H4C5 (P2_1/c): finding the pressure for a given minimum optical phonon frequency

Which pressure gives H4C5 (P2_1/c) a minimum optical phonon frequency of 63.43 cm⁻¹, within 1.00 cm⁻¹? Runs with rVV10 in the unnamed code settle this. Restrict the search to 0, 0.5, 1 and 1.5 GPa, since these are the only settings at which runs can be carried out.

The first run, at 0.5 GPa, gives 65.63 cm⁻¹. The result is too high. To find the direction a second run is needed: at 1.5 GPa it gives 73.86 cm⁻¹. A straight line through the last two runs reaches the target at about 0.23 GPa. The nearest available setting is 0 GPa, which gives 59.42 cm⁻¹. Neither 0 GPa nor 0.5 GPa gives a result within the tolerance, although the target of 63.43 cm⁻¹ lies between them and no setting exists in between. The closest result is that of 0.5 GPa, namely 65.63 cm⁻¹. A straight line through the two results meets the target at about 0.32 GPa.

For reference, all of the runs are set out below in the order in which they were made.

```
pressure (GPa),min. optical phonon at Γ (cm⁻¹)
0.5,65.63
1.5,73.86
0,59.42
```